**LaGaO3 (R-3c): matching a target electronic permittivity by adjusting the biaxial strain in the (0001) plane**

We want to find the biaxial strain in the (0001) plane that brings the electronic permittivity of LaGaO3 (R-3c) to 4.676, give or take 0.006, using r2SCAN in the unnamed plane-wave code. Runs can be done at 0, +1.2, +2.4 and +3.6 %, but not at any setting in between or beyond.

The first run, at 0 %, gives 4.647. The first run used the setting at one end of the range, and its value came out too low. That leaves only settings on one side, so the next run uses +2.4 %. It gives 4.694.

A straight line through the last two runs reaches the target at about +1.5 %. The nearest available setting is +1.2 %, which gives 4.666. Between +1.2 % and +2.4 %, two neighbouring settings, the result crosses the target of 4.676, yet neither result is close enough to count. The best we can offer is +1.2 %, which gives 4.666. Linear interpolation places the target near +1.6 %.